## Progress report: strain along [010] under uniaxial stress and the effective electron mass of TiSiO4 (P2)

The question for TiSiO4 (P2) is at which strain along [010] under uniaxial stress its effective electron mass reaches 1.92 mₑ, within 0.01 mₑ. I am answering it with r2SCAN calculations in VASP. For this question I am limited to the settings -3.6, -2.4, -1.2 and 0 %, and I cannot place runs between them.

My first calculation was at 0 %. The result is 1.79 mₑ. First run: extreme setting, value too low. Remaining settings lie on one side. Run at -1.2 % gives 1.86 mₑ. From a straight line through the two most recent points, the target should be near -2.2 %. Running at -2.4 %, the closest available setting, gives 1.92 mₑ. That is close enough to the target of 1.92 mₑ, and the search ends here.